**Biaxial strain in the (001) plane that gives SrCaTi2O6 (I-42m) the wanted band gap**

Calculations with PBEsol in VASP are used to find a suitable biaxial strain in the (001) plane for SrCaTi2O6 (I-42m). The target is a band gap of 2.242 eV. The tolerance is 0.010 eV. Runs are possible only at the following settings: -1.6, -0.8, 0, +0.8 and +1.6 %.

A first calculation is made at 0 %. It returns 2.196 eV. The target is higher than this result. A second point is needed to find the direction. At +1.6 %, the value is 2.075 eV. A straight line through the last two runs reaches the target at about -0.61 %. The nearest available setting is -0.8 %. The run at -0.8 % gives 2.242 eV. The result matches the target of 2.242 eV within the tolerance. No further runs are needed.